### Searching crystals that contain niobium for a crystal with a given formation energy

This report follows a search among 13 crystals that contain niobium. The target is a formation energy of -0.411 eV/atom within 0.100 eV/atom, and we calculate each candidate with PBEsol in CP2K.

The candidates and their mean nearest-neighbour distances, known from earlier calculations, appear in the table.

```json
[
  {"candidate": "K2TaNbO6", "structure": "Fm-3m", "mean nearest-neighbour distance (Å)": 2.1523},
  {"candidate": "NbWO4", "structure": "Cmmm", "mean nearest-neighbour distance (Å)": 1.9842},
  {"candidate": "Sc2TaNbO8", "structure": "C222", "mean nearest-neighbour distance (Å)": 1.9817},
  {"candidate": "LaNbGe3", "structure": "P6_3/mmc", "mean nearest-neighbour distance (Å)": 2.7336},
  {"candidate": "TiNbGe4", "structure": "F222", "mean nearest-neighbour distance (Å)": 2.6514},
  {"candidate": "TaNbRu2", "structure": "P4/mmm", "mean nearest-neighbour distance (Å)": 2.6999},
  {"candidate": "NbWC2", "structure": "Pmm2", "mean nearest-neighbour distance (Å)": 2.2003},
  {"candidate": "NbAsO5", "structure": "P4/nmm", "mean nearest-neighbour distance (Å)": 1.7344},
  {"candidate": "NbRhIr2", "structure": "P4/mmm", "mean nearest-neighbour distance (Å)": 2.7376},
  {"candidate": "Ba2NbGaO6", "structure": "P4/mmm", "mean nearest-neighbour distance (Å)": 2.1518},
  {"candidate": "Rb2TaNbO6", "structure": "Fm-3m", "mean nearest-neighbour distance (Å)": 2.1773},
  {"candidate": "Nb2As3", "structure": "C2/m", "mean nearest-neighbour distance (Å)": 2.5880},
  {"candidate": "TaNbN2", "structure": "P-6m2", "mean nearest-neighbour distance (Å)": 2.1913}
]
```

Among crystals that contain niobium, a larger mean nearest-neighbour distance mostly goes with a higher formation energy, according to earlier results. The search uses this to pick candidates.

The search begins with TaNbRu2. Its formation energy is -0.274 eV/atom.

To bring the value down, we take TiNbGe4, a crystal with a smaller mean nearest-neighbour distance of 2.6514 Å. The result is -0.442 eV/atom.

This crystal is the one the search looks for, so it ends here.